We search 12 crystals that contain nitrogen for a minimum direct gap of 3.7 eV, allowing a tolerance of 0.2 eV. Each candidate is treated individually with ABINIT at the G0W0@LDA level. The crystal structures were relaxed beforehand with PBEsol.

For every candidate, the mean atomic mass is available beforehand and is summarized in the table.

```json
[
  {"candidate": "BN (zinc blende)", "mean atomic mass (u)": 12.41},
  {"candidate": "TiNF (half-Heusler)", "mean atomic mass (u)": 26.96},
  {"candidate": "ZrNF (half-Heusler)", "mean atomic mass (u)": 41.41},
  {"candidate": "AlN (zinc blende)", "mean atomic mass (u)": 20.49},
  {"candidate": "HfNF (half-Heusler)", "mean atomic mass (u)": 70.50},
  {"candidate": "ScN (zinc blende)", "mean atomic mass (u)": 29.48},
  {"candidate": "Sc2AlN3 (P-3m1)", "mean atomic mass (u)": 26.49},
  {"candidate": "GaInN2 (P3m1)", "mean atomic mass (u)": 53.14},
  {"candidate": "GaN (zinc blende)", "mean atomic mass (u)": 41.87},
  {"candidate": "Sc2InN3 (P-3m1)", "mean atomic mass (u)": 41.13},
  {"candidate": "NaHfCuN2 (P-4m2)", "mean atomic mass (u)": 58.61},
  {"candidate": "BN (rock salt)", "mean atomic mass (u)": 12.41}
]
```

As earlier results for crystals that contain nitrogen show, candidates whose mean atomic mass is higher usually have a minimum direct gap that is smaller. The search is steered by this trend.

We begin with BN (rock salt), for which the minimum direct gap comes out as 6.8 eV.

The result being too high, the search proceeds to ScN, whose mean atomic mass of 29.48 u is higher. It returns 3.6 eV.

With this result, the desired crystal has been found after two runs in total.